For MgSiAs2O8 (Amm2), we look for the strain along [010] under uniaxial stress giving a band gap of 4.25 eV, accepting results within 0.01 eV. The calculations use HSE06@PBE in GPAW 26.7.0. The geometries used here were obtained from an earlier relaxation with r2SCAN. The permitted settings are fixed at -2, -1, 0, +1 and +2 %, and no other values can be requested.

We start at -1 %, which gives 4.21 eV. Since the value is too low and one run gives no sense of direction, -2 % is tried next. The result is 4.25 eV. This lies within the tolerance, so the search ends.